Target: a Debye temperature of 567.5 K, give or take 10.0 K. Candidates: 13 crystals that contain germanium. Method: PBE in the unnamed code, one crystal per run.

Here is the mean nearest-neighbour distance of each candidate, known from earlier calculations:

\begin{tabular}{lr}
\hline
candidate & mean nearest-neighbour distance (Å) \\
\hline
Si14Ge4SnC (P1) & 2.269 \\
HfTiSi2Ge2 (F222) & 2.643 \\
Si6GeSn2C3 (Cm) & 2.082 \\
GeC2O6 (C2) & 1.428 \\
In2SiGeO7 (Imma) & 1.912 \\
SiGe2Sn (Cm) & 2.483 \\
Si2GeSnO8 (C2) & 1.674 \\
AlRu2Ge (P4/mmm) & 2.605 \\
ZnGe2O5 (Cmcm) & 1.885 \\
SiGe3O8 (P2/m) & 1.854 \\
MgGeO3 (R-3) & 1.921 \\
Zn4Si3GeN8 (P1) & 1.826 \\
Ge3SnTe2SeS (Pm) & 2.690 \\
\hline
\end{tabular}

The choice is guided by earlier results for crystals that contain germanium, in which a larger mean nearest-neighbour distance mostly meant a lower Debye temperature. Starting with AlRu2Ge, we get a Debye temperature of 458.6 K. The result is below the target, so we move to a smaller mean nearest-neighbour distance. Si14Ge4SnC has 2.269 Å and gives 512.8 K. The last two results, on a straight line, point to a mean nearest-neighbour distance of about 1.930 Å. MgGeO3 is closest with 1.921 Å and gives 673.5 K. Linear estimate from the last two results: a mean nearest-neighbour distance of about 2.151 Å. The closest remaining candidate is Si6GeSn2C3 (2.082 Å). Result: 523.5 K. After four runs, the search ends without a match. The rule behind the search, together with the results, puts the mean nearest-neighbour distance of the wanted crystal between 1.921 Å and 2.082 Å, and no candidate we have not yet tried lies in that interval. The nearest result was for Si6GeSn2C3, with 523.5 K.